The question considered here is the biaxial strain in the (0001) plane at which Li8HfO6 (R-3) attains a density of 4.23 g/cm³, with a tolerance of 0.02 g/cm³. Calculations with PBEsol, carried out in ABINIT 10.8.3, are used to answer it. Calculations are available only at -1.5, 0, +1.5 and +3 %.

The search begins at 0 %, where the result is 4.20 g/cm³.

So far the result is too low. It is known that stretching a crystal usually lowers its density. The search therefore moves to −1.5 %, and the result there is 4.29 g/cm³.

The results for −1.5 % and 0 %, two neighbouring settings, enclose the target of 4.23 g/cm³, and no setting between them is available. Neither result is within the tolerance. The closer one is 0 %, with 4.20 g/cm³, and a straight-line estimate reaches the target at about −0.5 %.